To determine the biaxial strain in the (0001) plane at which Na3LiS4 (P-3m1) attains a strain normal to the plane of 0.36 %, within 0.08 %, a series of PET-MAD-S 1.6+D3(BJ) calculations was carried out in UPET 0.3.1. Calculations are available only at -2.4, -1.2, +1.2 and +2.4 %, so the search is confined to these settings.

The search begins at -2.4 %, where the value is 0.81 %.

It is known that a crystal that is stretched in a plane usually gets thinner across it. As the result so far was too high, the search continued with -1.2 %, yielding 0.38 %. This is close enough to the target of 0.36 %, and the search ended after two runs.